Which biaxial strain in the (001) plane gives GeSnSeS (P2_1/m) a band gap of 0.352 eV, to within 0.010 eV? optB88-vdW runs in SIESTA 5.4.2 settle this. Structures had been relaxed with rev-vdW-DF2 before these calculations. Only the settings -1.5, -1, -0.5 and 0 % are available for runs.

Starting at 0 %, the result is 0.655 eV.

Since the first run sat at one end of the range and came out too high, only the settings on the opposite side are left. −1 % is next and gives 0.453 eV.

By a straight line through the last two points, the target lies at about −1.50 %. −1.5 % is nearest and gives 0.357 eV.

The result is close enough to 0.352 eV, and the search is complete after three runs.